## The degree of spin polarisation near the Fermi level across crystals of space group P4/mmm and the search for a desired value

To identify, among 12 crystals of space group P4/mmm, a crystal with a degree of spin polarisation near the Fermi level of 67.12 % to within 3.00 %, r2SCAN calculations in the unnamed code are carried out for one candidate after another. The crystal structures had previously been relaxed with PBE.

The mean atomic mass is already known for every candidate and is listed in the following table.

<table>
<tr><th>candidate</th><th>mean atomic mass (u)</th></tr>
<tr><td>Fe5Co2Ni3</td><td>57</td></tr>
<tr><td>Ti2GaCuO6</td><td>32</td></tr>
<tr><td>RbYV2O6</td><td>37</td></tr>
<tr><td>Sr2ZrRuO6</td><td>46</td></tr>
<tr><td>CsYCr2O6</td><td>42</td></tr>
<tr><td>Mn6InAuC2</td><td>67</td></tr>
<tr><td>RbYCr2O6</td><td>37</td></tr>
<tr><td>Sr2ZrVO6</td><td>41</td></tr>
<tr><td>Mn6GaAuC2</td><td>62</td></tr>
<tr><td>FeCoNi2</td><td>58</td></tr>
<tr><td>FeCoPd2</td><td>82</td></tr>
<tr><td>Fe5Co2Pd3</td><td>72</td></tr>
</table>

Which candidate to try is decided with reference to crystals of space group P4/mmm, for which earlier work shows that a higher mean atomic mass is mostly accompanied by a lower degree of spin polarisation near the Fermi level. We begin with FeCoPd2, which gives 44.16 %. The value lies below the target, and Mn6InAuC2, whose mean atomic mass of 67 u is lower, is tried next. The result is 11.51 %. Against expectation, Mn6InAuC2 lies further from the target than before, which shows that the mean atomic mass alone does not decide the outcome. We proceed with the search. Being too low, the result points towards a lower mean atomic mass. The choice falls on RbYV2O6 (37 u), which gives 100.00 %. The two most recent results, taken as lying on a straight line, indicate a mean atomic mass of approximately 48 u. Sr2ZrRuO6, with 46 u, is closest to this and yields 90.17 %. This is too high, so a crystal with a higher mean atomic mass is taken next: FeCoNi2, whose mean atomic mass is 58 u. It gives 58.51 %. Joining the last two results by a straight line suggests a mean atomic mass near 55 u. Among those left, Fe5Co2Ni3 (57 u) is the nearest and gives 65.16 %. This is the crystal that was looked for, and no further candidates need be examined.